### Effect of pressure on the mean nearest-neighbour distance of Al3GaSb4 (P-43m)

At which pressure does the mean nearest-neighbour distance of Al3GaSb4 (P-43m) reach 2.629 Å, within 0.008 Å? Calculations with PET-OMat-S in UPET answer this question. Runs are restricted to 0, 1.5, 3 and 6 GPa, and no intermediate settings can be computed.

With the first setting, 0 GPa, the value is 2.697 Å. It is known that pressure usually brings the atoms closer together. As the current value is too high, the next setting is 1.5 GPa, and it gives 2.670 Å. A straight line through the last two runs reaches the target at about 3.8 GPa. The nearest available setting is 3 GPa, which gives 2.646 Å. Right direction, not far enough. Going further, to 6 GPa, gives 2.607 Å. Neither 3 GPa nor 6 GPa comes within the tolerance, although their results enclose 2.629 Å and no setting lies between them. Of the two, 3 GPa is closer, with 2.646 Å. Interpolating linearly gives about 4.3 GPa as the point where 2.629 Å would be reached.